**Matching a target minimum optical phonon frequency within crystals of space group Imm2**

Which of 13 crystals of space group Imm2 has a minimum optical phonon frequency of 59 cm⁻¹, within 1 cm⁻¹? The minimum optical phonon frequency is calculated with Stillinger-Weber in LAMMPS, one candidate at a time.

Earlier calculations have already determined the mean nearest-neighbour distance of each candidate. These values are listed here.

| candidate | mean nearest-neighbour distance (Å) |
|---|---|
| Cd4HgTe5 | 2.802 |
| Cd2HgSe2S | 2.580 |
| Zn5Te2Se3 | 2.495 |
| Hg5TeSe3S | 2.626 |
| Cd4HgSe5 | 2.621 |
| ZnCd4Se3S2 | 2.499 |
| ZnCd2Hg2S5 | 2.477 |
| Hg5Te4Se | 2.733 |
| ZnCdHgTe3 | 2.728 |
| Cd5Hg2Te6Se | 2.748 |
| Cd4HgTe4Se | 2.733 |
| Zn3CdHgSe5 | 2.499 |
| CdHg2Se2S | 2.568 |

For crystals of space group Imm2, earlier results suggest that a larger mean nearest-neighbour distance usually comes with a lower minimum optical phonon frequency, so the choice follows that trend.

The calculation for Hg5TeSe3S, the first candidate, gives a minimum optical phonon frequency of 34 cm⁻¹. The last value is too low. Choosing a smaller mean nearest-neighbour distance leads to Zn5Te2Se3, with a mean nearest-neighbour distance of 2.495 Å, which gives 63 cm⁻¹. A candidate with a larger mean nearest-neighbour distance should bring the value down. The next one is ZnCd4Se3S2, whose mean nearest-neighbour distance is 2.499 Å, and it gives 68 cm⁻¹. The rule of thumb fails for ZnCd4Se3S2, whose result moved away from the target. The mean nearest-neighbour distance is a guide, not a complete description, and further candidates are needed. Since the value exceeds the target, we turn to a crystal with a larger mean nearest-neighbour distance, CdHg2Se2S (2.568 Å). Its result is 59 cm⁻¹. This crystal is the one sought, and the search ends.